Determination of the biaxial strain in the (001) plane at which BaPd2 (cubic Laves) attains a specified volume per atom

For BaPd2 (cubic Laves), the biaxial strain in the (001) plane is to be found at which the volume per atom equals 21.10 Å³ within 0.02 Å³. Runs are made with PBEsol in GPAW. The available settings are restricted to 0, +0.8, +1.6 and +2.4 %.

A first calculation is made at 0 %, with the result 20.84 Å³. A value that is too low has been obtained up to this point. Given that stretching a crystal usually gives it more volume, the next run is made at +1.6 %. The result is 21.09 Å³. The target of 21.10 Å³ is thus reached within the tolerance, and the search ends here.